## Identifying a crystal of specified surface energy among films that contain indium

Among 10 films that contain indium, one with a surface energy within 0.05 J/m² of 1.50 J/m² is sought. Calculations are performed with PBEsol in GPAW for a single candidate at a time. The mean nearest-neighbour distance of each candidate is known from earlier calculations and is listed below.

| candidate | crystal structure | film | mean nearest-neighbour distance (Å) |
|---|---|---|---|
| ZnInAgTe3(010) | Cm | 6.7 Å | 2.64 |
| In2Au(110) | antifluorite | 6.9 Å | 2.82 |
| KIn3(110) | Fm-3m | 5.4 Å | 3.15 |
| Ga3In2SbAs4(010) | Cm | 6.3 Å | 2.51 |
| Ga3In2As5(100) | C2 | 18.5 Å | 2.51 |
| GaIn4Sb5(100) | Imm2 | 4.6 Å | 2.71 |
| In2Sn(010) | C2/m | 5.0 Å | 3.14 |
| In2CuPS2(100) | I-4m2 | 6.0 Å | 2.38 |
| InN(11-20) | wurtzite | 5.3 Å | 2.09 |
| ScAlInN3(11-20) | P3m1 | 9.4 Å | 2.06 |

Since earlier results for films that contain indium show a lower surface energy mostly where the mean nearest-neighbour distance is larger, the candidates are chosen with this in view.

The first calculation, for GaIn4Sb5(100), gives 0.40 J/m².

The value is below the target. A smaller mean nearest-neighbour distance is therefore sought, and InN(11-20) (2.09 Å) is calculated next, giving 1.50 J/m².

Accordingly, this is the crystal sought, and the search is concluded.